We searched 9 crystals of space group I4/m that contain oxygen for one with a lattice parameter c of 8.0504 Å (within 0.0300 Å). Candidates were calculated one after another with SevenNet-0+D3(BJ) in SevenNet. The mean atomic mass was already known for every candidate and is listed below.

<table>
<tr><th>candidate</th><th>mean atomic mass (u)</th></tr>
<tr><td>Ba2AgSbO6</td><td>60.0</td></tr>
<tr><td>Sr2ZrTiO6</td><td>41.0</td></tr>
<tr><td>Ba2NbBiO6</td><td>67.3</td></tr>
<tr><td>Sr2HfTiO6</td><td>49.8</td></tr>
<tr><td>Sr2NiTeO6</td><td>45.8</td></tr>
<tr><td>Sr2HfSnO6</td><td>56.8</td></tr>
<tr><td>Sr2TiPbO6</td><td>52.6</td></tr>
<tr><td>Sr2NiSeO6</td><td>40.9</td></tr>
<tr><td>Sr2NbBiO6</td><td>57.3</td></tr>
</table>

Among crystals of space group I4/m that contain oxygen, a higher mean atomic mass had mostly gone with a larger lattice parameter c in earlier results, and we chose candidates accordingly. A first calculation for Sr2TiPbO6 gave 8.2730 Å. Too high. The next candidate, Sr2NiTeO6, had a lower mean atomic mass of 45.8 u and came out at 8.0577 Å. This was the crystal we were looking for, so the search ended after two runs.